The goal is a volume per atom of 11.175 Å³, within 0.020 Å³, for ZrHf2MoN4 (P3m1). The setting to adjust is the pressure, and each run uses PBEsol in VASP. You may choose from 0, 2.5, 5, 7.5 and 10 GPa, and no other settings are possible.

Starting at 2.5 GPa, the result is 11.274 Å³.

So far the result is too high, and it is known that pressure lowers the volume per atom. The search therefore continues with 5 GPa and obtains 11.174 Å³. At 5 GPa, with 11.174 Å³, the target of 11.175 Å³ is met. The search took two runs.